To find the pressure that gives Li4BrCl3 (R-3m) a volume per atom of 16.177 Å³ (within 0.100 Å³), we ran a series of PBE calculations in VASP 6.6.1. For this question, the choice is limited to 0, 2, 4 and 8 GPa, since those are the only settings at which runs are possible.

The first run, at 2 GPa, gives 16.971 Å³. The current value is too high, and pressure lowers the volume per atom. This points to 8 GPa as the next setting. The run gives 15.029 Å³. Drawing a straight line through the last two results, the target falls at about 4.5 GPa. The nearest setting we can use is 4 GPa. It gives 16.189 Å³. That result is close enough to the target, and the search ends.

For reference, every run is collected in the following table in the order it was carried out.

\begin{tabular}{lr}
\hline
pressure (GPa) & volume per atom (Å³) \\
\hline
2 & 16.971 \\
8 & 15.029 \\
4 & 16.189 \\
\hline
\end{tabular}